**Finding a target shear modulus among crystals of space group Pm**

Search among 12 crystals of space group Pm for a shear modulus of 13 GPa, tolerance 1 GPa. Each candidate run separately with PBE+D3(BJ) in VASP. Below is the formation energy for every candidate, taken from earlier calculations.

```
candidate,formation energy (eV/atom)
Ga4Se3S,-0.593
TiPtSe2S2,-0.787
In4Te2SeS,-0.371
GaInS2,-0.642
NbInP2Br2,-0.387
Al4Te2SeS,-0.507
ZnSn5O6,-1.300
Ga4Te2SeS,-0.447
ScNbP2I2,-0.750
Zr3HfSe6S2,-1.422
ZrHfSeS3,-1.591
HfTiAs2Br2,-0.878
```

For crystals of space group Pm, a higher formation energy mostly goes with a lower shear modulus. That is from earlier results. We use it to pick the next candidate.

Started with Ga4Te2SeS. Got 17 GPa. The value is too high. With a higher formation energy of -0.371 eV/atom, In4Te2SeS is next and gives 13 GPa. This crystal is the one we wanted. Search done after two runs.